Our question concerns SiGeSn (Pmm2): for which strain along [001] under uniaxial stress is its transverse strain equal to 0.39 %, within a tolerance of 0.06 %? We answer it by calculation, using tblite 0.8.0 with GFN1-xTB. In the present case, a calculation can be run at -1.5, -0.75, +0.75 and +1.5 % only.

Our starting point is +0.75 %, which gives -0.28 %. The value so far is too low. We know that a crystal that is stretched in one direction usually shrinks across it, so the next setting to try is -1.5 %. It gives 0.57 %. If we draw a straight line through the last two runs, it meets the target at roughly -1.02 %. We therefore take the nearest available setting, -0.75 %, and obtain 0.29 %. At this stage we have tried the neighbouring settings -1.5 % and -0.75 %. The target of 0.39 % lies between their results, but neither falls within the tolerance, so the search stops here. The nearest result belongs to -0.75 % and equals 0.29 %. A linear estimate places the target at roughly -1.02 %.